Among 10 crystals that contain tellurium, which reaches a band gap of 0.333 eV to within 0.080 eV? Calculations with VASP at the HSE06 level, one crystal at a time, decide it. Prior to these runs, each structure was relaxed with PBEsol.

The mean atomic mass is already known for all candidates:

```
candidate    structure  mean atomic mass (u)
Hg4SnTeS4          R3m                117.69
CuAgHgSnTe4         C2                125.14
LaTe         rock salt                133.25
ZnHgTeSe          Pmm2                118.14
HfTeH2          P4/mmm                 77.03
Al2Cu2Te3S          C2                 74.49
Zn2TeS           P-4m2                 72.60
Hg4Te3Se           R3m                158.02
Mn3TlTe3        P6_3/m                107.43
NaCdCuTe2        P-4m2                 90.83
```

For crystals that contain tellurium, earlier results mostly pair a higher mean atomic mass with a smaller band gap, and this guides the search.

The search begins with Al2Cu2Te3S, at 2.041 eV.

Since the value is too high, we pick LaTe with its higher mean atomic mass (133.25 u) and obtain 0.000 eV.

By a straight line through the last two results, the target lies at a mean atomic mass of about 123.66 u. The closest remaining crystal, CuAgHgSnTe4 (125.14 u), gives 0.311 eV.

The result is within tolerance, so this is the crystal sought, and the search ends after three runs.